The question is at which biaxial strain in the (0001) plane the volume per atom of YScGaN3 (P3m1) reaches 11.93 Å³, within 0.03 Å³. I answered it with PET-OMat-S+D3(BJ) calculations in UPET. You can't pick an arbitrary value here. Runs are possible only at -1.5, -0.75, 0, +0.75 and +1.5 %.

I started at 0 %, which gives 11.68 Å³.
The value so far is too low. Since stretching a crystal usually gives it more volume, the next setting to try is +0.75 %, and that gives 11.82 Å³.
Drawing a straight line through the last two points puts the target near +1.34 %. The closest setting I can use is +1.5 %, and it gives 11.94 Å³.
That meets the target within the tolerance, and the search ends here.